### Finding the share of K replaced by Na that gives KHS (Pmc2_1) a chosen median optical transition energy

At what share of K replaced by Na does the median optical transition energy of KHS (Pmc2_1) reach 7.9 eV, to within 0.1 eV? We answer this with calculations using PBEsol in VASP. Only the settings 0, 25, 75 and 100 % are open to calculation, and no values in between can be tried.

We begin at 25 % and obtain 7.7 eV. Too low, then. One point says nothing about direction, so we add a run at 100 % and obtain 7.4 eV. The result moved the wrong way, so the next run is at 0 %, in the opposite direction. It gives 7.9 eV. That is close enough to the target of 7.9 eV, so we stop.

To keep track of the procedure, the table below shows every run in turn, from the first to the last.

```
share replaced (%)  median optical transition energy (eV)
25                                                    7.7
100                                                   7.4
0                                                     7.9
```